## Which biaxial strain in the (110) plane gives the wanted volume per atom for Ba2TiSnO6 (P4/mmm)

I looked for the biaxial strain in the (110) plane at which Ba2TiSnO6 (P4/mmm) has a volume per atom of 14.10 Å³, within 0.02 Å³. The runs used PBE in VASP 6.6.1. Keep in mind that the settings are limited to -1, -0.5, 0, +0.5 and +1 %.

At 0 %, the result was 13.91 Å³.
The value is too low. From physics, stretching a crystal usually gives it more volume. So the next run uses +1 %. The result is 14.11 Å³.
This lies within the tolerance of the target. The search took two runs.